Which of 11 crystals that contain calcium has a volume per atom of 12.242 Å³, within 0.800 Å³? The volume per atom is calculated with r2SCAN in the unnamed plane-wave code, one candidate at a time. We already know the mean atomic mass of all candidates:

| candidate | mean atomic mass (u) |
|---|---|
| CaBr2 (rutile) | 66.63 |
| CaNi2Si2 (I4/mmm) | 42.73 |
| CaCo2O4 (Pmmn) | 31.71 |
| CaTl (CsCl type) | 122.23 |
| Ca3NbVO8 (Cm) | 30.16 |
| CaMgGe (half-Heusler) | 45.67 |
| BaCaTi2O6 (I-42m) | 36.91 |
| SrCaHf2O6 (Pmm2) | 58.07 |
| CaLa2Te4 (I-42d) | 118.33 |
| Ca3Ag3AsP2 (P3) | 64.52 |
| Ca3ZrHf2N6 (C2/m) | 54.37 |

For crystals that contain calcium, earlier results suggest that the volume per atom tends to be larger when the mean atomic mass is higher. We let this guide the search.

Our first choice is CaTl, which gives 28.703 Å³. Too high. We therefore choose Ca3Ag3AsP2, whose mean atomic mass is lower (64.52 u), and find 20.393 Å³. Since the value is too high, we look for a lower mean atomic mass. BaCaTi2O6, at 36.91 u, gives 12.048 Å³. The result fits the target of 12.242 Å³, so this is the crystal we wanted. In all, the search took three runs.